A search was made for the pressure at which the density of Ti3WSi4 (Pm) equals 6.457 g/cm³ to within 0.010 g/cm³, using PBE as implemented in SIESTA. Calculations are available only at 0, 2.5, 5 and 7.5 GPa, so the search is confined to these settings.

Starting at 2.5 GPa, the calculation gives 6.289 g/cm³. It is known that pressure raises the density. As the result so far was too low, the search continued with 7.5 GPa, yielding 6.463 g/cm³.

That result falls within the tolerance, which brought the search to an end. The runs suggest, on interpolation, that exactly 6.457 g/cm³ is reached at about 7.33 GPa.